The band gap of W3MoS8 (Imm2) is to be brought to 0.902 eV, within 0.010 eV. The required biaxial strain in the (010) plane is found by runs with PBE, done in SIESTA 5.4.2. A separate method, PBE+D3(BJ), was used earlier to relax the structures. Calculations can be carried out at -2, -1, 0, +1 and +2 %, and at no other settings.

The search is started at +1 %. The result is 0.811 eV. This is too low. From one run, the direction is not known. So a second run is made at -1 %. It gives 0.877 eV.

From a linear estimate, the target is expected near -1.8 %. So -2 % is used, as the closest setting. The result is 0.904 eV. With this, the tolerance is met after three runs. No further runs are made.